### Locating a wanted ionisation energy among films with (110) faces

The task in this entry is to find, among 11 films with (110) faces, one whose ionisation energy is 5.38 eV within 0.06 eV. Each candidate is calculated separately with r2SCAN in the unnamed plane-wave code.

For each candidate, the table gives its band gap from earlier calculations.

```
candidate        crystal structure                    film  band gap (eV)
Ba2YNbO6(110)                Fm-3m                  12.0 Å          2.971
SrCl2(110)                fluorite                  17.1 Å          5.341
AgGaS2(110)                  I-42d                  14.0 Å          2.013
K2NaAlF6(110)                Fm-3m                   5.7 Å          6.335
GaAlSb2(110)                 I-42d                  13.0 Å          0.891
YTaO4(110)                    C2/c                  14.2 Å          4.479
LaSO(110)                     Cmce                  10.7 Å          2.175
Ga2SbAs(110)                     –  9 Å, As at the surface          0.879
NiMoO4(110)                   Cmcm                   9.4 Å          1.140
Sn(110)                    diamond         4.7 Å, H-capped          1.594
Cd2Ge2As3N(110)                  –   8 Å, N at the surface          0.779
```

Among films with (110) faces, a larger band gap has mostly gone with a higher ionisation energy in earlier results. I let this guide which candidate to try.

LaSO(110) comes first and gives 3.81 eV. The result stays under the target, so the next candidate should have a larger band gap. For SrCl2(110), with 5.341 eV, I get 6.46 eV. A straight line through the last two results puts the target at a band gap of about 4.051 eV. Of the candidates left, YTaO4(110) comes nearest with 4.479 eV, and it gives 5.51 eV. Since the result lies above the target, I choose a candidate with a smaller band gap. It is Ba2YNbO6(110) (2.971 eV), and the result is 5.41 eV. So Ba2YNbO6(110) is the answer, with 5.41 eV, found in four runs.